Electron affinity among films that contain magnesium

The target is an electron affinity of 3.406 eV, within 0.090 eV, among 10 films that contain magnesium. Each candidate is calculated in turn with PBE, using SIESTA. From earlier calculations, the band gap of every candidate is already known:

```json
[
  {"candidate": "Mg2ZnCdO4(010)", "crystal structure": "Amm2", "film": "12.0 Å", "band gap (eV)": 1.074},
  {"candidate": "MgBe3O4(11-20)", "crystal structure": "P3m1", "film": "4.3 Å", "band gap (eV)": 3.895},
  {"candidate": "MgSnAs2(11-20)", "crystal structure": "R3m", "film": "8.7 Å", "band gap (eV)": 0.542},
  {"candidate": "SrMgO2(001)", "crystal structure": "Pnma", "film": "5.7 Å", "band gap (eV)": 3.155},
  {"candidate": "CaMg2Bi2(11-20)", "crystal structure": "P-3m1", "film": "9.5 Å", "band gap (eV)": 0.727},
  {"candidate": "CaMg2BiAs(11-20)", "crystal structure": "–", "film": "10 Å, As at the surface", "band gap (eV)": 0.718},
  {"candidate": "MgZnCd2Te4(010)", "crystal structure": "Cm", "film": "11.5 Å", "band gap (eV)": 1.730},
  {"candidate": "MgZn3CdGeO6(10-10)", "crystal structure": "–", "film": "10 Å, Ge at the surface", "band gap (eV)": 1.453},
  {"candidate": "MgZnO2(100)", "crystal structure": "Ama2", "film": "8.2 Å", "band gap (eV)": 1.949},
  {"candidate": "MgTiN2(001)", "crystal structure": "Pnma", "film": "3.6 Å", "band gap (eV)": 1.939}
]
```

For films that contain magnesium, earlier results show that the electron affinity is mostly smaller where the band gap is larger. This rule guides which candidate comes next.

For MgBe3O4(11-20), the first candidate, the calculation gives 2.125 eV.

The value is below the target. A candidate with a smaller band gap, MgZnO2(100) at 1.949 eV, gives 3.445 eV.

That value meets the target of 3.406 eV, so this crystal is the one looked for.